Target for Al4SbAsP2 (Cm): a mean nearest-neighbour distance of 2.4151 Å, within 0.0009 Å. I change the strain along [010] under uniaxial stress and calculate each setting with PET-OMAD-S in UPET. My runs have to be done at one of -3, -1.5, 0, +1.5 and +3 %.

Starting at +1.5 %, I get 2.4187 Å. Result is too high. From physics, stretching a crystal usually moves its atoms apart. Next I ran -1.5 %, and it gave 2.4125 Å. By a straight line through the last two results, the target lies at about -0.2 %. I ran the nearest setting, 0 %, and got 2.4168 Å. I found no setting that works. Between the adjacent settings -1.5 % and 0 % the result passes through 2.4151 Å, but neither run is within tolerance. The nearer one is 0 % at 2.4168 Å. Drawing a straight line between the two results, I would expect the target at roughly -0.6 %.